**Strain normal to the plane of SiO2 (P6_222) as a function of biaxial strain in the (0001) plane**

The aim of this series of runs is to find the biaxial strain in the (0001) plane at which the strain normal to the plane of SiO2 (P6_222) reaches -1.733 %, within 0.300 %. Each run is a Tersoff calculation in LAMMPS. The settings available for runs are -2.4, -1.2, +1.2 and +2.4 %, and each run uses exactly one of them.

At -2.4 %, the starting point, the calculation yields 2.981 %. The value so far was too high, and since a crystal that is stretched in a plane usually gets thinner across it, the search moved to +1.2 %, which gave -1.526 %. This meets the target of -1.733 % within the tolerance, and the search stopped after two runs in total.